For WO3 (ReO3 type), the share of O replaced by S is varied until the Debye temperature is 511.53 K within 10.00 K. All runs use r2SCAN in VASP 6.6.1. The available settings are limited to 0, 33.3, 66.7, 83.3 and 100 %.

Starting at 83.3 % gives 362.50 K. Too low, with no direction known from one run. A second run at 100 % yields 355.19 K. That step went the wrong way. Reversing to 66.7 % gives 431.08 K. The last two runs, joined by a straight line, put the target at about 31 %. The run at 33.3 %, nearest available, gives 518.17 K. The result is within the tolerance, and the search stops.

All runs described above are listed below in the order in which they were made.

| share replaced (%) | elastic Debye temperature (K) |
|---|---|
| 83.3 | 362.50 |
| 100 | 355.19 |
| 66.7 | 431.08 |
| 33.3 | 518.17 |